This search covers 8 crystals of space group P1 that contain nitrogen. The goal is a band gap of 1.2 eV, within 0.1 eV. Each candidate is calculated in turn with PBE in VASP. Before these calculations, all structures had been relaxed with PBEsol.

The mean atomic mass is already known for each candidate. It is listed below.

| candidate | mean atomic mass (u) |
|---|---|
| ZrHf2Sn3N8 | 65.46 |
| Si2GeN4 | 26.40 |
| In8SbAs4PN2 | 87.44 |
| YSc2AlN4 | 32.73 |
| ZrHf2Si3N8 | 46.04 |
| ZrHf2Ge3N8 | 55.58 |
| Ti2SiGeN4O2 | 28.45 |
| Al2Ga3InAs2N4 | 48.65 |

Among crystals of space group P1 that contain nitrogen, a higher mean atomic mass usually goes with a smaller band gap. The search uses this to pick the next candidate.

Candidate one is ZrHf2Ge3N8. Its calculated band gap is 2.3 eV. The last result is too high. A higher mean atomic mass should help, so ZrHf2Sn3N8 (65.46 u) is calculated. It gives 1.2 eV. The search is complete after two runs. This crystal meets the target.